Matching a desired density of states near the Fermi level within crystals that contain iron

The aim is to identify, from 13 crystals that contain iron, a crystal whose density of states near the Fermi level equals 1.21 states/eV per atom with a tolerance of 0.04 states/eV per atom. Candidates are calculated one after another with PBEsol in VASP 6.6.1. For each candidate, the mean nearest-neighbour distance is already available from earlier calculations and is reported below.

```
candidate,mean nearest-neighbour distance (Å)
Fe2ReSi (Heusler),2.4736
Fe2CoNi5 (Pmmm),2.4456
CdFeIrPb (P4mm),2.7880
BaNbFe2O6 (R3),2.0208
MnFeCo3Ni3 (Pmm2),2.4398
LaTi2FeO6 (I-42m),2.0341
FeNi3 (C2/m),2.4576
BaFeO3 (cubic perovskite),2.1139
YGaFe3Bi (P-6m2),2.5776
FeO (rock salt),2.1244
FeRu (CsCl type),2.5238
VAlFe2 (Heusler),2.4420
VGaFe2 (Heusler),2.4442
```

For crystals that contain iron, earlier data suggest that the density of states near the Fermi level is mostly higher where the mean nearest-neighbour distance is larger, which is used to direct the search.

For the first candidate, FeO, the calculated density of states near the Fermi level is 0.64 states/eV per atom.

As this falls short of the target, a crystal with a larger mean nearest-neighbour distance is chosen next: FeNi3, with 2.4576 Å, which gives 1.18 states/eV per atom.

The target is reproduced within the tolerance, and this crystal is accordingly selected.